At which biaxial strain in the (110) plane does the volume per atom of GaAlP2 (P-4m2) reach 20.90 Å³, within 0.04 Å³? We answer this with calculations using PBEsol in VASP. For this question, the runs are limited to 0, +1.2, +2.4 and +3.6 %. Other settings cannot be computed here.

Our first run is at +1.2 %. It gives 20.54 Å³. The current result is too low. We can use what we know, namely that stretching a crystal usually gives it more volume, to pick +3.6 % as the next setting. It gives 20.99 Å³.

The target is somewhere between the results at +1.2 % and +3.6 %. A run at +2.4 %, between them, gives 20.77 Å³. So the search ends without a match. The target, 20.90 Å³, lies between the results of the neighbouring settings +2.4 % and +3.6 %, and neither is close enough. Of the two, +3.6 % comes closest with 20.99 Å³. If we join the two results with a straight line, it crosses the target at about +3.1 %.